The aim is to find the share of As replaced by Sb at which the lattice parameter a of ZnAlAsSe (R3m) equals 4.152 Å to within 0.010 Å. Calculations were performed with PET-MAD-S 1.6 in UPET. Within this data set, the setting takes the values 0, 33.3, 66.7 and 100 % only.

The first run, at 33.3 %, gives 4.085 Å.
This is below the target. A single run does not show which direction to take, so a second run was made at 0 %, giving 4.014 Å.
A linear estimate based on the last two runs gives about 65 %. Of the available settings, 66.7 % is closest. It yields 4.156 Å.
With this result inside the tolerance, the search is complete. It required three runs.